# Finding the share of Ga replaced by In that gives AlGa2SbAs2 (P3m1) the wanted lattice parameter a

To find the share of Ga replaced by In that brings the lattice parameter a of AlGa2SbAs2 (P3m1) to 4.30 Å, within a tolerance of 0.01 Å, a sequence of PET-OMAD-S calculations was run with UPET. Because runs can be performed only at 0, 16.7, 66.7, 83.3 and 100 %, the discussion that follows is confined to these settings.

The first run, at 0 %, gives 4.11 Å. A value that is too low at the very end of the range leaves only the settings on one side to be tried, and the search accordingly moved to 66.7 %, where the result was 4.23 Å. Moving in the right direction without yet reaching the target, the search proceeds to 100 %, where the result is 4.30 Å. As this result falls within the tolerance around the target of 4.30 Å, the search stopped at this point.